# Search among films with (001) faces that contain nickel by density of states near the Fermi level

Which of 13 films with (001) faces that contain nickel has a density of states near the Fermi level of 0.566 states/eV per atom, within 0.050 states/eV per atom? The density of states near the Fermi level is calculated for one candidate at a time with PBE in GPAW. The table below lists the mean nearest-neighbour distance of each candidate, taken from earlier calculations.

```
candidate	crystal structure	film	mean nearest-neighbour distance (Å)
AlNi3Si2(001)	–	8 Å, Al at the surface	2.29
AlNi(001)	P2_13	11.6 Å	2.42
NiRh2(001)	–	12 Å, Ni at the surface	2.59
Ni2Ge(001)	Pnma	10.9 Å	2.39
Fe4Ni(001)	–	7 Å, Fe at the surface	2.45
Fe2CoNi(001)	Cmcm	8.2 Å	2.42
NiIrRu2Ge2(001)	P-4m2	12.5 Å	2.52
Ni(001)	fcc	5.3 Å	2.45
Ni2AgAu2(001)	–	7 Å, Ni at the surface	2.56
InNi2(001)	–	7 Å, Ni at the surface	2.44
TiAl3Ni(001)	–	10 Å, Ni at the surface	2.52
NiRuSiGe(001)	P2_1/m	19.4 Å	2.36
Al2Ni(001)	Immm	8.0 Å	2.57
```

Among films with (001) faces that contain nickel, a larger mean nearest-neighbour distance has mostly gone with a higher density of states near the Fermi level in earlier results, and the search uses this as a guide.

The first candidate is Ni(001), with a density of states near the Fermi level of 1.648 states/eV per atom.

Too high. Moving to a smaller mean nearest-neighbour distance, the next choice is AlNi3Si2(001) (2.29 Å), which yields 0.413 states/eV per atom.

The next candidate, NiRuSiGe(001), has a larger mean nearest-neighbour distance (2.36 Å), as the last result was too low. It gives 0.387 states/eV per atom.

Contrary to the rule of thumb, the result for NiRuSiGe(001) is further from the target. The mean nearest-neighbour distance alone does not settle the matter, and the search proceeds. The next candidate, Ni2Ge(001), has a larger mean nearest-neighbour distance (2.39 Å), as the last result was too low. It gives 0.540 states/eV per atom.

Since the result falls within the tolerance of the target, this crystal is the answer and the search ends.